Finding the strain along [001] under uniaxial stress that gives Ga3AlAs4 (Amm2) a chosen volume per atom

For Ga3AlAs4 (Amm2), we look for the strain along [001] under uniaxial stress at which the volume per atom comes to 23.622 Å³, within 0.020 Å³. Each run is a calculation with PBE in GPAW 26.7.0. Calculations are available only at the following settings: -4.5, -3, -1.5 and 0 %.

A first run at 0 % yields 23.879 Å³. The value so far is too high. Since stretching a crystal usually gives it more volume, the next setting should lie on the side this indicates, so we try -1.5 %. It gives 23.743 Å³. A straight line through the last two runs reaches the target at about -2.8 %. The nearest available setting is -3 %, which gives 23.615 Å³. The search therefore ends after three runs, since the result is within the tolerance.